Target: a band gap of 1.217 eV for MoSe2 (P6_3/mmc), within 0.010 eV. The setting varied is biaxial strain in the (0001) plane, and each run is carried out with GLLB-SC in GPAW. These calculations start from structures that had already been relaxed with PBE+D3(BJ). The workflow supports runs at the following settings only: -1.5, 0, +1.5 and +3 %.

The search begins with a run at 0 %. The result is 1.168 eV. Too low. A single run cannot indicate the direction of change, so we try +1.5 % next, which gives 1.131 eV. A straight line through the last two runs reaches the target at about -2.0 %. The nearest available setting is -1.5 %, which gives 1.224 eV. As this falls within the tolerance, the search is complete after three runs.